The question is at which pressure the density of LiI (rock salt) reaches 4.18 g/cm³. A tolerance of 0.02 g/cm³ is allowed. Calculations with r2SCAN in GPAW answer it. Only the following settings can be computed: 0, 0.5, 1 and 2 GPa.

At 0 GPa, the first run yields 4.06 g/cm³. The value so far is too low. We know that pressure raises the density. The next setting is therefore 0.5 GPa. It gives 4.15 g/cm³. This moved toward the target but did not reach it. The next setting is 1 GPa, beyond the last. It yields 4.23 g/cm³. The settings 0.5 GPa and 1 GPa are neighbours. The target 4.18 g/cm³ lies between their results. Neither result is within the tolerance. The closest is 0.5 GPa, with 4.15 g/cm³. A straight line between the two results reaches the target at about 0.69 GPa.